To find the pressure giving La2TeS2 (I4/mmm) a mean nearest-neighbour distance of 2.8925 Å (tolerance 0.0040 Å), a series of PBEsol calculations was run in VASP. Runs are limited to 0, 2, 4 and 6 GPa.

At 0 GPa, the calculated value is 2.9513 Å. Pressure usually brings the atoms closer together, and the value so far is too high. The next run accordingly uses 2 GPa and yields 2.9205 Å. A straight line through the last two points meets the target at about 3.8 GPa, so the next run is at 4 GPa, the nearest available setting. It gives 2.8945 Å. The deviation from the target is within the tolerance, which ends the search.